Finding the pressure that gives In2CuSn (C2/m) a chosen Fermi velocity

Our task is to find the pressure for which the Fermi velocity of In2CuSn (C2/m) comes to 11.157 ×10⁵ m/s, allowing a deviation of 0.005 ×10⁵ m/s. The calculations are done with PBEsol in GPAW 26.7.0. Keep in mind that the search is limited to the settings 0, 0.5, 1, 1.5 and 2 GPa, because runs can only be carried out at these.

The first run, at 1.5 GPa, gives 11.184 ×10⁵ m/s. The result lies above the target, but from a single run the right direction is unknown. A run at 1 GPa gives 11.160 ×10⁵ m/s. The value is within the tolerance, which completes the search after two runs.